## Target mean nearest-neighbour distance of Zn2CdHgS4 (P3m1) and the biaxial strain in the (0001) plane that yields it

The aim is to find the biaxial strain in the (0001) plane that brings the mean nearest-neighbour distance of Zn2CdHgS4 (P3m1) to 2.4092 Å, within 0.0010 Å. We answer this with Stillinger-Weber in LAMMPS. The available settings are limited to -2, -1, 0, +1 and +2 %.

At 0 %, the first calculation yields 2.3996 Å. We know that stretching a crystal usually moves its atoms apart. As the present value is too low, the search continues with +2 % and obtains 2.4130 Å. A linear estimate from the last two runs places the target near +1.4 %. We run the closest available setting, +1 %, and obtain 2.4062 Å. No setting meets the tolerance. The target of 2.4092 Å lies between the results for +1 % and +2 %, which are neighbouring settings, but neither result falls within the tolerance. The closer of the two is +1 %, with 2.4062 Å. A linear interpolation between the two results reaches the target at about +1.4 %.